We look among 8 crystals with the Heusler structure for one whose degree of spin polarisation near the Fermi level equals 64.60 % to within 2.00 %. Each candidate in turn receives a PW91 calculation in SIESTA. We take the crystal structures from relaxations carried out beforehand with PBE. Before any calculation, we have the mean atomic mass of every candidate, as follows.

```
candidate  mean atomic mass (u)
GaFe2Co                      60
MnPd2Sb                      97
TiMnCo2                      55
MnAlAu2                     119
GaCoW2                      124
FePt2Ir                     160
MnInNi2                      72
MnNi2Sb                      74
```

The choice of the next candidate follows a trend seen in earlier results for crystals with the Heusler structure: a higher mean atomic mass mostly comes with a lower degree of spin polarisation near the Fermi level. We begin with MnInNi2, which gives 35.67 %. The value lies below the target. We therefore choose TiMnCo2, with a lower mean atomic mass of 55 u, and obtain 65.17 %. With this crystal the search reaches its goal. It takes two runs in all.